This section looks for a Debye temperature of 345 K, within 10 K, among 12 crystals that contain iron. We compute the Debye temperature of each candidate separately, with PET-OMat-S in UPET.

The following table lists the mean nearest-neighbour distance of the candidates. All values come from earlier calculations.

| candidate | mean nearest-neighbour distance (Å) |
|---|---|
| TlFe3Se3 (P6_3/m) | 2.6030 |
| YFe2ReSi2 (Cmmm) | 2.4983 |
| Sr2MnFeO6 (P4/mmm) | 2.0992 |
| InFe2Pb (Imm2) | 2.6676 |
| Fe6SiGeSn (P-6) | 2.4065 |
| MnFeCo3Pt3 (P4mm) | 2.5411 |
| MnFePd9Pt (P3m1) | 2.7303 |
| Fe3CoPd3 (Cm) | 2.5696 |
| FeRu2Pb (Heusler) | 2.7425 |
| Fe6RuGe (P4/mmm) | 2.4984 |
| Fe3CoB2 (Fmm2) | 2.1388 |
| MnFe2 (P-3m1) | 2.4352 |

In earlier results for crystals that contain iron, the mean nearest-neighbour distance and the Debye temperature mostly move in opposite directions. A larger mean nearest-neighbour distance thus points to a lower Debye temperature. This guides the choice.

For Fe3CoPd3, the first candidate, the Debye temperature is 308 K.

This is too low. So a crystal with a smaller mean nearest-neighbour distance is next: YFe2ReSi2, with a mean nearest-neighbour distance of 2.4983 Å. It gives 427 K.

The last two results define a straight line. It meets the target at a mean nearest-neighbour distance of about 2.5474 Å. MnFeCo3Pt3, at 2.5411 Å, is nearest among those left. It yields 347 K.

The crystal matches the target within the tolerance. The search ends.